This part asks at which pressure the band gap of SrMgH4 (Cmc2_1) comes to 4.42 eV, with a tolerance of 0.02 eV. To answer this, calculations were run with mBJ in VASP 6.6.1. Before these calculations, the crystal structures were relaxed with PBE, which is another method. It should be kept in mind that runs are possible only at 0, 2, 4 and 6 GPa.

A first run is made at 0 GPa, and it gives 4.55 eV.

Since the first result was too high and it came from the setting at the very end of the range, the search had to move in the only direction left. This led to 2 GPa, which gave 4.43 eV.

The result is within the tolerance, so the search is complete after two runs.